**Matching a target minimum direct gap within crystals that contain sulfur**

Which of 10 crystals that contain sulfur has a minimum direct gap of 1.74 eV, within 0.06 eV? You calculate the minimum direct gap for one candidate at a time with HSE06@PBE in GPAW. All calculations use geometries relaxed beforehand with PBE+D3(BJ). The mean atomic mass is known for all candidates and appears in the following table.

```
candidate	mean atomic mass (u)
Bi4Se5S (Pm)	126.28
Hg3SeS2 (C2)	124.14
Ga8Se7S (Cm)	71.42
Mo4Se7S (Cm)	80.72
ZnSnS2 (Cm)	62.05
Bi4Se3S3 (C2/m)	116.90
W4SeS7 (R3m)	86.56
W3MoSe4S4 (Pm)	90.97
Mo4Se3S5 (Cm)	65.08
Sn3Se2S4 (P-3m1)	71.37
```

Among crystals that contain sulfur, those with a higher mean atomic mass mostly have a smaller minimum direct gap in earlier results, and this guides our choice.

The first candidate is Sn3Se2S4, and its minimum direct gap comes out as 1.59 eV. The result lies below the target. You move to a lower mean atomic mass and pick Mo4Se3S5 (65.08 u), which yields 1.77 eV. That matches the target of 1.74 eV, and the search ends after two runs.